Search over biaxial strain in the (0001) plane for a target mean nearest-neighbour distance in LaYO3 (P3m1)

At what biaxial strain in the (0001) plane does the mean nearest-neighbour distance of LaYO3 (P3m1) come to 2.3105 Å, within 0.0010 Å? To answer this, we ran calculations with PET-OMat-S in UPET 0.3.1 at a sequence of settings. The set of settings we were able to run comprises -3.6, -2.4, -1.2 and 0 % and nothing else.

The search opened with a run at 0 %, which gave 2.3325 Å.

The value obtained so far was too high, and since stretching a crystal usually moves its atoms apart, the search moved to -2.4 %, which gave 2.3180 Å.

From a linear estimate based on the last two runs we expected the target at about -3.6 %, so we ran at -3.6 %, the closest setting available, and obtained 2.3103 Å.

Since this is within the tolerance, the search was complete.